We sought, among 8 crystals of space group R-3m, a crystal with a Fermi velocity of 3.980 ×10⁵ m/s to within 0.040 ×10⁵ m/s. Candidates were calculated one after another with PBE using GPAW. Structural relaxation had been carried out beforehand using PBEsol. For all candidates, the mean atomic mass is known in advance, as listed below.

```
candidate,mean atomic mass (u)
FeNi,57
FePd,81
FePt,125
TaRu,141
CuRu,82
InNi,87
TiNbSi2,49
GaCo,64
```

Among crystals of space group R-3m, a higher mean atomic mass has mostly been found together with a higher Fermi velocity in earlier results, and the selection of candidates was guided accordingly.

The calculation for FeNi, taken first, gives 3.457 ×10⁵ m/s. With the value below the target, the search moved to CuRu, a crystal with a higher mean atomic mass (82 u), which gives 4.001 ×10⁵ m/s. As this value matches the target within the tolerance, the search ends with this crystal, after two runs in total.